Target: a transverse strain of 0.30 % for Si (I4_1/amd), within 0.06 %. Setting to vary: strain along [110] under uniaxial stress. Each value is calculated with PBEsol in VASP. Runs are possible only at -2.4, -1.2, +1.2 and +2.4 %.

The first run is at −2.4 %. It gives 0.49 %.

The value so far is too high. Since a crystal that is stretched in one direction usually shrinks across it, the next setting is +1.2 %. It gives −0.35 %.

The linear estimate from the last two runs is about −1.6 %. We take −1.2 %, the closest available setting. The result is 0.28 %.

That is close enough to 0.30 %. We stop here.

For reference, the full list of runs follows. They are in the order they were done.

| strain (%) | transverse strain (%) |
|---|---|
| −2.4 | 0.49 |
| 1.2 | −0.35 |
| −1.2 | 0.28 |